The task is to pick from 11 crystals that contain palladium the one whose minimum direct gap is 2.6 eV, to within 0.1 eV. Each candidate in turn is calculated with r2SCAN, using VASP 6.6.1. The geometries come from an earlier relaxation with PBEsol.

The table gives the known mean atomic mass of each candidate.

```
candidate   structure  mean atomic mass (u)
PdF4           I4_1md                  36.5
Na2PdH4        I4/mmm                  22.3
PdP2             C2/c                  56.1
Rb2Pd3Se4        Fddd                  89.6
K2PdO2           Immm                  43.3
Na2Pd3Se4        Fddd                  75.7
FePdAs2Se2       P2_1                  78.3
PdPtS2           Pmm2                  91.4
Li2PdO2          Immm                  30.5
Rb4PdPtC4        C2/m                  69.1
ZnPdP4             Pc                  49.3
```

A guide for crystals that contain palladium: when the mean atomic mass is higher, the minimum direct gap is mostly smaller. Earlier results show this.

1. Starting with Li2PdO2, we obtain 2.2 eV.
2. The value is too low. Next comes Na2PdH4, whose mean atomic mass is lower, at 22.3 u. It gives 2.6 eV.

So this crystal is the one. The search took two runs.